Calculations with PET-MAD-S 1.6, run in UPET, are used to find the biaxial strain in the (100) plane that brings the volume per atom of CuAgS (P4/nmm) to 16.33 Å³, allowing 0.02 Å³ either way. Only certain settings are open to the calculations here, namely 0, +1.2, +2.4 and +3.6 %.

The first run, at +3.6 %, gives 16.46 Å³. Because stretching a crystal usually gives it more volume, a value that is too high points towards +1.2 %. Running that setting yields 16.21 Å³.

Drawing a straight line through the two most recent results puts the target near +2.4 %. We run at +2.4 %, the closest setting on offer, and get 16.34 Å³. Close enough to the target of 16.33 Å³, that result ends the search.